Screening crystals that contain zinc for a target band gap

Calculations with HSE06 in VASP 6.6.1 are used to identify which of 10 crystals that contain zinc has a band gap of 4.065 eV, within 0.100 eV. The candidates are treated one at a time. The calculations were performed on structures relaxed beforehand with PBE. Prior to the search, the mean atomic mass of each candidate is known. These values are given below.

<table>
<tr><th>candidate</th><th>mean atomic mass (u)</th></tr>
<tr><td>Zn4Te3S (P-43m)</td><td>85</td></tr>
<tr><td>ZnS (P6_3mc)</td><td>49</td></tr>
<tr><td>ZnCr2Se4 (spinel)</td><td>69</td></tr>
<tr><td>ZnSnO3 (C2/m)</td><td>46</td></tr>
<tr><td>Zn5CdSe3S3 (P3m1)</td><td>64</td></tr>
<tr><td>Zn2TeS (R3m)</td><td>73</td></tr>
<tr><td>MgZn3O4 (P-43m)</td><td>36</td></tr>
<tr><td>ZnSe2 (Pa-3)</td><td>74</td></tr>
<tr><td>ZnHg2Te2Se (I-4m2)</td><td>133</td></tr>
<tr><td>Mg3ZnO4 (C2/c)</td><td>25</td></tr>
</table>

In earlier results for crystals that contain zinc, the mean atomic mass and the band gap mostly move in opposite directions: a higher mean atomic mass goes with a smaller band gap. This is used to select candidates.

Starting with ZnSe2, the calculation gives a band gap of 1.661 eV.

With the value too low, Mg3ZnO4 is chosen next for its lower mean atomic mass of 25 u. Its result is 4.839 eV.

A straight line through the last two results puts the target at a mean atomic mass of about 37 u. MgZn3O4 comes nearest among those left, at 36 u. It gives 2.928 eV.

The search ends here without a match. Taken together with the guiding rule, the results so far place the mean atomic mass of the wanted crystal between 25 u and 36 u, yet none of the untried candidates falls in this interval. The closest result, obtained after three runs, was that of Mg3ZnO4, at 4.839 eV.